## A crystal among crystals of space group C2 with the target effective hole mass

My goal was to find, among 12 crystals of space group C2, one whose effective hole mass comes to 1.9 mₑ within 0.1 mₑ. I ran PBE calculations in CP2K for one candidate at a time.

From earlier calculations, the band gap of each candidate is already known:

| candidate | band gap (eV) |
|---|---|
| Al3Ga2InSb6 | 0.349 |
| Au2AsPO8 | 1.722 |
| Ge2CO6 | 3.358 |
| SrHfAl6O12 | 3.389 |
| Zn2Sn2AsP3 | 0.404 |
| Ta3NbN4 | 0.497 |
| Si11Ge | 0.642 |
| SiGeSn2O8 | 2.538 |
| ScGaSi2O7 | 3.938 |
| BiSbS3 | 1.036 |
| Si11Sn | 0.570 |
| ScInCu2W4O16 | 0.833 |

For crystals of space group C2, previous results suggest that a larger band gap tends to mean a larger effective hole mass, and I picked candidates accordingly.

For SiGeSn2O8, my first calculation, I got 3.8 mₑ. Too high. Next I took Si11Ge, whose band gap is smaller (0.642 eV), and got 0.2 mₑ. The last two points, on a straight line, suggest a band gap of about 1.537 eV. Among those left, Au2AsPO8 is nearest with 1.722 eV. It came out at 2.5 mₑ. From a linear estimate based on the last two results, the target should be near a band gap of 1.440 eV. The closest remaining candidate is BiSbS3, at 1.036 eV, which gave 0.9 mₑ. The search has come up empty. From what I have computed so far, and from the rule that steered the search, the band gap of the crystal we are after ought to lie between 1.036 eV and 1.722 eV. None of the untried candidates has a value there. For Au2AsPO8 I found 2.5 mₑ, which is the closest result.